### Determination of the biaxial strain in the (001) plane at which MnFePd6 (P4/mmm) attains a given density

At what biaxial strain in the (001) plane does the density of MnFePd6 (P4/mmm) come to 10.51 g/cm³? A result within 0.01 g/cm³ is accepted, and each run is made with PET-OMat-S in UPET 0.3.1. The settings at which a calculation may be performed are restricted to -1.5, -0.75, 0, +0.75 and +1.5 %.

A starting value of 10.46 g/cm³ is obtained at 0 %. It is known that stretching a crystal usually lowers its density. With the current value too low, the setting is therefore moved to -0.75 %, and 10.51 g/cm³ is obtained. The target of 10.51 g/cm³ is thus met within the tolerance, and the search is complete after two runs.